Among 9 crystals of space group Cm, the workflow seeks one with a shear modulus within 1 GPa of 35 GPa, calculating the shear modulus with GFN1-xTB in tblite for one candidate at a time. From earlier calculations, the candidates have the following values of mean nearest-neighbour distance:

| candidate | mean nearest-neighbour distance (Å) |
|---|---|
| Al5InAs2P4 | 2.407 |
| Si3Ge2SnC2 | 2.081 |
| Al5As2P3 | 2.387 |
| AlGa3SbAs3 | 2.484 |
| Si6GeSnC8 | 1.931 |
| Ga4InAs2P3 | 2.444 |
| Al7InAs3P5 | 2.394 |
| Ga4In2As3P3 | 2.452 |
| Si10GeSn | 2.420 |

Earlier results for crystals of space group Cm indicate that those with a larger mean nearest-neighbour distance mostly have a lower shear modulus, and the search uses this.

Al7InAs3P5 comes first and gives 31 GPa. To raise the result, Al5As2P3 is tried, with a smaller mean nearest-neighbour distance of 2.387 Å. It gives 35 GPa. This crystal is the match, found after two runs.